PbS (rock salt): finding the share of Pb replaced by Cd that gives a target density

To find the share of Pb replaced by Cd at which PbS (rock salt) has a density of 5.798 g/cm³, within 0.080 g/cm³, a series of MACE-MPA-0 calculations was run in MACE 0.3.16. Runs can be performed at 0, 25, 50, 75 and 100 %, and at no settings in between.

The search begins at 75 %, with a result of 6.254 g/cm³.

To learn which way the value moves, a second run is made at 100 %, since the result so far is too high. This run gives 5.749 g/cm³. This is within the tolerance of the target, so the search ends here.